The objective was a density of 16.6 g/cm³, within 0.2 g/cm³, from one of 9 crystals of space group Pm-3. Candidates were calculated one after another in UPET 0.3.1 with PET-OMAD-S. For all candidates, the mean atomic mass was available beforehand, as listed below.

```
candidate  mean atomic mass (u)
Nb6AlSb                   88.27
CuPtMo6                  104.29
Nb6GaSb                   93.61
Nb6AlAs                   82.42
Ta6GaPt                  168.81
GaMo6As                   90.04
AuIrMo6                  120.61
Nb6AlP                    76.92
Nb6AlBi                   99.17
```

For crystals of space group Pm-3, earlier results indicated that the density was mostly higher where the mean atomic mass was higher. The search made use of this.

The search started with Nb6AlP, which gave 7.8 g/cm³. The value was below the target. Ta6GaPt followed, with a higher mean atomic mass of 168.81 u, and yielded 16.6 g/cm³. This crystal satisfied the criterion, and the search was closed.